### Finding the pressure that gives MoSi2 (I4/mmm) a desired c-axis phonon-limited resistivity at 300 K

We next determine the pressure that gives MoSi2 (I4/mmm) a c-axis phonon-limited resistivity at 300 K of 9.6 μΩ cm, within 0.1 μΩ cm, through a series of r2SCAN calculations in the unnamed code. Runs are available at 0, 3, 6 and 12 GPa and at no other settings.

Beginning at 0 GPa, we find 11.6 μΩ cm. Because the first run was already at a limit of the range and came out too high, the remaining choices all fall on one side. 6 GPa was next in line and produced 10.4 μΩ cm. Following a straight line through the two most recent runs, we expect the target around 10.0 GPa. At 12 GPa, the nearest available setting, we obtain 9.6 μΩ cm. With 9.6 μΩ cm at 12 GPa, the target of 9.6 μΩ cm is met. The search took three runs.